**Search across crystals of space group P-3m1 that contain tellurium for a given minimum direct gap**

The aim is to find, among 10 crystals of space group P-3m1 that contain tellurium, one with a minimum direct gap of 1.7 eV within 0.1 eV. Candidates are calculated one by one using HSE06 in VASP. The crystal structures were relaxed beforehand with r2SCAN. The candidates, with their known values of mean atomic mass, are as follows.

\begin{tabular}{lr}
\hline
candidate & mean atomic mass (u) \\
\hline
SnPb2Te2Se & 144.5 \\
SrAg2Te2 & 111.7 \\
Ge2SnTe2Se & 99.7 \\
SrCa2Te3 & 91.8 \\
CdPb2Te3 & 151.6 \\
Ca2MgTe3 & 81.2 \\
Sr2CaTe3 & 99.7 \\
Pb3Te2Se & 159.3 \\
ScAuTe2 & 124.3 \\
Pb3TeSe2 & 151.2 \\
\hline
\end{tabular}

For crystals of space group P-3m1 that contain tellurium, earlier calculations indicate that a smaller minimum direct gap mostly accompanies a higher mean atomic mass. The candidates are ranked accordingly.

First, ScAuTe2 is calculated, giving 1.2 eV. The result lies below the target. We therefore move to a lower mean atomic mass and try SrAg2Te2 (111.7 u), which gives 1.7 eV. As this falls within the tolerance, the search ends with this crystal after two runs.